# Tuning the density of Ba2LaTaO6 (C2/m) by pressure

For Ba2LaTaO6 (C2/m), the pressure is varied until the density comes to 7.39 g/cm³ within 0.02 g/cm³. Method: r2SCAN+D3(BJ)+SOC, program: the unnamed code. Runs are possible only at the following settings: 0, 2.5, 5 and 10 GPa.

Run 1, at 0 GPa: 7.15 g/cm³. Because pressure raises the density, and the value obtained so far is too low, the search was moved to 5 GPa. This run gave 7.40 g/cm³. This meets the target of 7.39 g/cm³ within the tolerance. No further runs were made.